Among 11 films with (010) faces, a crystal with an ionisation energy of 5.366 eV (tolerance 0.050 eV) is sought. Each candidate is calculated separately with PBEsol in VASP.

For each candidate, the mean nearest-neighbour distance from earlier calculations is as follows.

| candidate | crystal structure | film | mean nearest-neighbour distance (Å) |
|---|---|---|---|
| Ga3SbAsP(010) | Imm2 | 4.1 Å | 2.391 |
| Mg2SnO4(010) | Pbam | 4.9 Å | 1.915 |
| Ga2In3As2P3(010) | Imm2 | 8.2 Å | 2.458 |
| CaC2(010) | C2/c | 8.2 Å | 1.667 |
| Ga3AsP2(010) | Cm | 17.5 Å | 2.360 |
| Ge2SnN4(010) | P2_1/m | 6.4 Å | 1.822 |
| GaAlSb2(010) | Pmc2_1 | 15.0 Å | 2.641 |
| AlGa2AsP2(010) | Cm | 7.8 Å | 2.350 |
| AlGa3As2P2(010) | Cm | 7.9 Å | 2.361 |
| Zn4SeS3(010) | Cm | 9.6 Å | 2.296 |
| Al4SbAs3(010) | Cm | 6.2 Å | 2.475 |

In earlier results for films with (010) faces, crystals with a larger mean nearest-neighbour distance mostly had a lower ionisation energy, and this is used to direct the search. For AlGa3As2P2(010), the first crystal calculated, the ionisation energy comes out as 5.262 eV. Since the value falls short of the target, the search moves to a smaller mean nearest-neighbour distance. Zn4SeS3(010), at 2.296 Å, gives 6.013 eV. The two most recent results, on a straight line, reach the target at a mean nearest-neighbour distance of approximately 2.352 Å. Calculated next: AlGa2AsP2(010) (2.350 Å), with 5.359 eV. This is the crystal that was looked for. No further candidates are examined.